# Setting the strain along [110] under uniaxial stress for a given volume per atom of Cu7Ir (P4/mmm)

It is to be determined at which strain along [110] under uniaxial stress a volume per atom of 12.295 Å³ ± 0.004 Å³ is obtained for Cu7Ir (P4/mmm). SevenNet-l3i5 calculations are run in SevenNet for this. Runs may be carried out at -1.5, -0.75, 0, +0.75 and +1.5 %, and at no other settings.

A first run at 0 % gives 12.317 Å³. Because stretching a crystal usually gives it more volume, a value that is too high indicates on which side the next setting should lie. The setting −0.75 % was taken and yielded 12.294 Å³. The target of 12.295 Å³ is reached within the tolerance. No further settings were tried.